Screening crystals that contain oxygen for a specified Young's modulus

Among 12 crystals that contain oxygen, a crystal is sought with a Young's modulus of 108 GPa, within a tolerance of 8 GPa. The Young's modulus of each candidate is calculated in turn with PBEsol, using VASP 6.6.1.

The formation energy of each candidate is known from earlier calculations and is listed below.

\begin{tabular}{lrr}
\hline
candidate & structure & formation energy (eV/atom) \\
\hline
NaAgH2O2 & Pma2 & -0.94 \\
Ti2GeO6 & C2 & -2.59 \\
Ca2TiMnO6 & Fm-3m & -2.81 \\
LaLuO3 & P6\_3/mmc & -3.55 \\
Na3P2NO6 & Imm2 & -1.50 \\
Al2O3 & Cmc2\_1 & -3.01 \\
BaTi2SnO6 & Amm2 & -2.79 \\
SiGeSn2O8 & I-4m2 & -1.91 \\
Mg4TiSnO8 & F-43m & -2.67 \\
SnO2 & Pbca & -1.72 \\
BaBiAsO6 & P312 & -1.65 \\
Si2As2O & Cmc2\_1 & -0.69 \\
\hline
\end{tabular}

Previous results for crystals that contain oxygen indicate that the Young's modulus is mostly lower where the formation energy is higher. This relation informs the selection.

The search begins with Mg4TiSnO8, whose Young's modulus is calculated to be 196 GPa. This result is too high, so a crystal with a higher formation energy is taken next: SnO2, with a formation energy of -1.72 eV/atom. It gives 188 GPa. Being too high, this value points to a crystal with a higher formation energy. NaAgH2O2, with -0.94 eV/atom, is calculated next and gives 37 GPa. A linear estimate from the last two results suggests a formation energy of roughly -1.31 eV/atom. Among the candidates left, Na3P2NO6 (-1.50 eV/atom) is nearest, and its calculation yields 26 GPa. The outcome for Na3P2NO6 runs against the guiding tendency and takes the value further from the target. The formation energy is therefore an imperfect guide, and the search goes on. Being too low, this value points to a crystal with a lower formation energy. BaBiAsO6, with -1.65 eV/atom, is calculated next and gives 101 GPa. Accordingly, this is the crystal that was looked for, and no further candidates need be examined.